Task: find which of 10 crystals that contain nitrogen has a band gap of 2.5 eV within 0.1 eV, calculating the band gap with LDA in SIESTA for one candidate at a time. Structures: relaxed with PBE before these calculations. Known mean atomic mass of each candidate:

| candidate | structure | mean atomic mass (u) |
|---|---|---|
| Y6AlN7 | C2/m | 47.03 |
| Zn2GeSnN4 | Pc | 47.27 |
| YAl5N6 | P3m1 | 25.65 |
| ZrNb2Ru2N5 | Imm2 | 54.92 |
| MgGe2PbN4 | Cm | 54.10 |
| TaMoN | P4/nmm | 96.97 |
| ZrHfTiN3 | P3m1 | 59.93 |
| Sc2GaInN4 | I-4m2 | 41.31 |
| ZrHf2CN2 | Imm2 | 81.37 |
| Sc3Ga2N5 | C2/m | 34.43 |

Guide: for crystals that contain nitrogen, earlier results show a smaller band gap mostly where the mean atomic mass is higher.

Start with MgGe2PbN4: 1.2 eV.

Too low, hence YAl5N6, with mean atomic mass 25.65 u, which is lower. It gives 2.5 eV.

The result meets 2.5 eV within the tolerance, and this crystal is the one looked for.